Our aim was to locate the biaxial strain in the (0001) plane at which ZnCd2Hg2Te5 (R3m) has a volume per atom of 34.47 Å³, allowing a deviation of 0.04 Å³, and we did this through a series of PBEsol calculations in SIESTA 5.4.2. Our runs are restricted to -0.75, 0, +0.75 and +1.5 %, which means any answer must come from among these points.

At 0 %, the first calculation returned 33.91 Å³. Since stretching a crystal usually gives it more volume, and the value found so far was too low, the search shifted to +0.75 %, where the result was 34.20 Å³.

Following a straight line through the previous two results, we expected to meet the target at about +1.45 %. The closest available setting, +1.5 %, gave 34.49 Å³. This lies within the tolerance, so the search ended here after three runs.